The minimum optical phonon frequency of PbTiO3 (P4mm) is to be brought to 99.19 cm⁻¹, within 0.40 cm⁻¹, by adjusting the biaxial strain in the (001) plane. All runs use PBEsol in Quantum ESPRESSO. Results can be obtained at -2.4, -1.6, -0.8 and 0 %. Intermediate or additional settings are not available.

Starting at −2.4 %, the value obtained is 100.67 cm⁻¹. An extreme setting was used for the first run, and the resulting value exceeded the target. The remaining settings all lie on one side of it. Of these, −1.6 % came next and gave 99.28 cm⁻¹. The target is thereby reached within the tolerance, which ends the search after a total of two runs.